### Searching among films that contain titanium for a prescribed density of states near the Fermi level

The question here is which of 16 films that contain titanium has a density of states near the Fermi level of 1.946 states/eV per atom, within 0.030 states/eV per atom. The density of states near the Fermi level is calculated with PBE in Quantum ESPRESSO 7.5, for one candidate at a time.

Earlier calculations provide the mean nearest-neighbour distance for every candidate, as collected below.

```
candidate         crystal structure    film  mean nearest-neighbour distance (Å)
TiNiSiGe(100)                Pmn2_1   7.7 Å                               2.4321
TiCu2Mo(100)                 Pmn2_1   6.6 Å                               2.5117
TiW4(0001)                     R-3m  13.8 Å                               2.6491
Hf2TiCN2(010)                  Imm2   4.5 Å                               2.1621
TiC(001)                  rock salt   8.7 Å                               2.1221
Zr2HfTiN2(010)                 Amm2  15.4 Å                               2.1783
ZrTi2N3(10-10)                P-3m1  10.7 Å                               2.0579
Ti3Nb(100)                   I4/mmm   8.0 Å                               2.7295
Ti4InSbC2(11-20)              P-6m2   6.4 Å                               2.2544
Ti2N(100)                    rutile   9.9 Å                               2.0537
ZrTiW2C4(010)                  C2/m   7.8 Å                               2.0987
TiCu(110)                    P4/nmm   4.4 Å                               2.5059
ZrTi3N4(010)                   C2/m   7.7 Å                               2.0364
TiCo(110)                 CsCl type  12.7 Å                               2.5172
Ti2PN(11-20)                   R-3m   4.8 Å                               2.1921
Ti4CN3(11-20)                  R-3m   6.0 Å                               2.0126
```

Among films that contain titanium, a larger mean nearest-neighbour distance has mostly gone together with a higher density of states near the Fermi level in earlier results. The search makes use of this tendency. The first candidate is Zr2HfTiN2(010), whose density of states near the Fermi level comes out as 0.748 states/eV per atom. Being too low, this points towards a larger mean nearest-neighbour distance. The candidate TiW4(0001), with a mean nearest-neighbour distance of 2.6491 Å, gives 0.684 states/eV per atom. The result for TiW4(0001) has moved away from the target, against the rule of thumb, so the mean nearest-neighbour distance cannot be all that counts. The search nevertheless goes on. Since the result falls short of the target, we turn to a larger mean nearest-neighbour distance and take Ti3Nb(100), with 2.7295 Å, which gives 1.954 states/eV per atom. That agrees with 1.946 states/eV per atom within the tolerance, so this crystal is the one we were looking for.